# Tuning the minimum direct gap of Zn2GeSnO6 (R3) through the biaxial strain in the (0001) plane

At which biaxial strain in the (0001) plane does the minimum direct gap of Zn2GeSnO6 (R3) come to 1.40 eV, within 0.01 eV? This question is answered here with PBEsol calculations in VASP. Only the settings -1.6, -0.8, 0, +0.8 and +1.6 % were available for the runs.

Starting at 0 %, the calculation returns 1.38 eV. This is too low, and one run alone does not show which way to go, so a second run was made at +0.8 %, which gives 1.33 eV. Because the last step was in the wrong direction, -1.6 %, on the opposite side, was tried next, and it gives 1.46 eV. A linear estimate from the last two runs puts the target near -0.49 %, so I chose the nearest available setting, -0.8 %, where the result is 1.43 eV. Neither -0.8 % nor 0 % meets the tolerance, although the target of 1.40 eV lies between their results and the two settings are neighbours. The closest result is 1.38 eV, from 0 %. Drawing a straight line between both results gives about -0.32 % for the target.